The question here is what biaxial strain in the (0001) plane brings the strain normal to the plane of Ta2C (CdI2 type) to 0.754 %, to within 0.100 %. Calculations with LDA in SIESTA answer it. The runs are limited to the following settings: -2.4, -1.2, +1.2 and +2.4 %.

The first calculation, at +2.4 %, gives -1.380 %.

A crystal that is stretched in a plane usually gets thinner across it. Given that the value is too low, -1.2 % is the sensible next setting, and it gives 0.731 %. Good enough. The search ends here, after two runs in total.